## In2CdSnAs4 (I-42m): finding the share of As replaced by P that gives a chosen Debye temperature

Which share of As replaced by P gives In2CdSnAs4 (I-42m) a Debye temperature of 242.1 K, within 3.0 K? To find out, we ran r2SCAN calculations in VASP 6.6.1 at several settings. Only the settings 0, 25, 50, 75 and 100 % were available for the runs.

At 25 %, the starting point, the result is 254.4 K. Because the value lies above the target and the direction is not yet known, we add a run at 0 %. It yields 240.8 K. This lies within the tolerance, which completes the search.